Goal: find the biaxial strain in the (001) plane at which the band gap of Si7SnC8 (Pm) reaches 1.41 eV, within 0.02 eV. Calculated with PBE in VASP 6.6.1. The available settings are -1.5, -0.75, 0, +0.75 and +1.5 %. Nothing in between can be run.

Run 1, at 0 %, gives 1.50 eV. Too high. One run does not show which way to go. Second run at +1.5 %: 1.65 eV. A line through the last two points hits the target near −0.90 %. Closest option is −0.75 %. Got 1.41 eV. The result is within the tolerance. The search is finished after three runs.